Aim: find the strain along [1-100] under uniaxial stress at which TaWC2 (R-3m) has a Fermi velocity of 7.669 ×10⁵ m/s, within 0.020 ×10⁵ m/s. The runs use PBE in CP2K. Worth bearing in mind that runs are limited to -0.8, 0, +0.8 and +1.6 %.

The first run, at 0 %, gives 7.584 ×10⁵ m/s. That is too low, and one run does not show which way to go, so a second run is made at +1.6 %. It gives 7.339 ×10⁵ m/s. By a linear estimate the target sits at about -0.56 %, so the next run is at the nearest available setting, -0.8 %. Result: 7.667 ×10⁵ m/s. That is near enough to 7.669 ×10⁵ m/s. Search finished after three runs.